Which of 13 crystals that contain phosphorus has a longitudinal speed of sound of 6.6 km/s, to within 0.1 km/s? To answer this, the longitudinal speed of sound is calculated candidate by candidate with PBE, using the unnamed code.

The starting point is the volume per atom of the candidates, taken from earlier calculations and given in the following table.

\begin{tabular}{lrr}
\hline
candidate & structure & volume per atom (Å³) \\
\hline
Al6Sb3AsP2 & Cm & 25.7 \\
In2BSb2P & P3m1 & 26.8 \\
Ta2AsP & Pc & 16.7 \\
Al3In3SbAs2P3 & Pm & 25.7 \\
Al2AsP & Cm & 22.1 \\
NbP & rock salt & 16.3 \\
GaIn3As2P2 & Fmm2 & 26.4 \\
ScP & rock salt & 18.7 \\
NbPO5 & P4/nmm & 12.7 \\
NbP & NiAs type & 16.2 \\
Al4SbAsP2 & Pm & 23.7 \\
ZrAsPS6 & Pm & 27.2 \\
Li2TaPO6 & R3 & 9.1 \\
\hline
\end{tabular}

For crystals that contain phosphorus, earlier results indicate that a larger volume per atom mostly comes with a lower longitudinal speed of sound, so the next candidate is picked accordingly.

1. The calculation for Al4SbAsP2, the first candidate, yields 6.1 km/s.
2. Because the last result is too low, we move to Al2AsP, whose volume per atom of 22.1 Å³ is smaller. The calculation yields 6.6 km/s.

This crystal thus meets the target within the tolerance, which concludes the search after two runs.